At which share of Pb replaced by Al does the density of Pb (fcc) come to 5.6 g/cm³, within 0.4 g/cm³? We answer this with calculations using PBEsol in VASP 6.6.1. Only the settings 0, 25, 50, 75 and 100 % were available for the calculations.

The search begins at 0 %, with a result of 11.4 g/cm³. Because the starting setting was already at the edge of the range, a result that is too high leaves the search with only one direction to move in. Trying 50 % next gives 8.1 g/cm³. The last step went the right way but not far enough, so we go further, to 75 %. It gives 5.8 g/cm³. Since the result now agrees with the target within the tolerance, no further runs are needed.